To find which of 11 crystals that contain iron reaches a mean nearest-neighbour distance of 2.437 Å within 0.020 Å, calculations with PET-OMat-S in UPET 0.3.1 are made candidate by candidate.

Listed below is the mean atomic mass of every candidate, which is known in advance.

\begin{tabular}{lr}
\hline
candidate & mean atomic mass (u) \\
\hline
Fe5NiTe6 (P-3m1) & 91.96 \\
Fe2Co2N (P4/mmm) & 48.71 \\
Fe4Co3Pt (Im-3m) & 74.41 \\
FeCoRuGe (R-3m) & 72.12 \\
FeReB8 (C2/m) & 32.85 \\
Al8FeRuOs2 (Pm) & 62.77 \\
GaFe6Si (R-3m) & 54.11 \\
Fe3Co4Ni (Amm2) & 57.74 \\
KZr2FeO6 (Amm2) & 37.34 \\
Mn2Fe (P-3m1) & 55.24 \\
FeCoNi2 (F-43m) & 58.04 \\
\hline
\end{tabular}

Among crystals that contain iron, a higher mean atomic mass has mostly gone with a larger mean nearest-neighbour distance in earlier results, and this guides the search.

First comes KZr2FeO6, with a mean nearest-neighbour distance of 2.081 Å.

Since the result is too low, the next candidate has a higher mean atomic mass. This is FeCoNi2, at 58.04 u, and it gives 2.438 Å.

Since this is within the tolerance of the target value, this crystal is the one that was looked for, found after two runs.